Which of 10 films with (11-20) faces has an electron affinity of 3.38 eV, within 0.09 eV, is determined by calculating the electron affinity of one candidate at a time with PBE in GPAW 26.7.0. The table below lists the band gap of each candidate, taken from earlier calculations.

| candidate | crystal structure | film | band gap (eV) |
|---|---|---|---|
| GeSnTeSe(11-20) | R3m | 8.5 Å | 0.760 |
| MgCd2SeS2(11-20) | P3m1 | 4.2 Å | 2.394 |
| Li4CdP2(11-20) | R-3m | 4.4 Å | 1.360 |
| KNaCl2(11-20) | R-3m | 6.4 Å | 4.100 |
| InAgS2(11-20) | R-3m | 7.6 Å | 2.542 |
| CsNaCl2(11-20) | R-3m | 6.7 Å | 3.968 |
| Ga2InAs3(11-20) | P3m1 | 8.3 Å | 0.994 |
| SrPbTe2(11-20) | R-3m | 9.4 Å | 1.610 |
| ZnSnAsP(11-20) | R3m | 4.1 Å | 1.136 |
| ZnCdTeSe(11-20) | P3m1 | 4.3 Å | 2.358 |

Within films with (11-20) faces, earlier results associate a larger band gap mostly with a smaller electron affinity, which guides the choice.

Starting with KNaCl2(11-20), the calculated electron affinity is 1.71 eV.

Since the value falls short of the target, the search moves to a smaller band gap and takes ZnCdTeSe(11-20) (2.358 eV). Its result is 3.42 eV.

With this result the target of 3.38 eV is met within the tolerance, and the search among the crystals ends here.